## GaCuS2 (R-3m): the biaxial strain in the (0001) plane that gives a chosen density

The density of GaCuS2 (R-3m) is to be brought to 5.213 g/cm³, within 0.020 g/cm³, by choosing the biaxial strain in the (0001) plane. The calculations use SevenNet with SevenNet-l3i5. Calculations can be done at -3, -1.5, 0, +1.5 and +3 % and at no other setting.

The first value, obtained at −3 %, is 5.307 g/cm³. It is known that stretching a crystal usually lowers its density. With the current value too high, the search continues at −1.5 %, which yields 5.216 g/cm³. This agrees with 5.213 g/cm³ to within the tolerance, and the search is complete.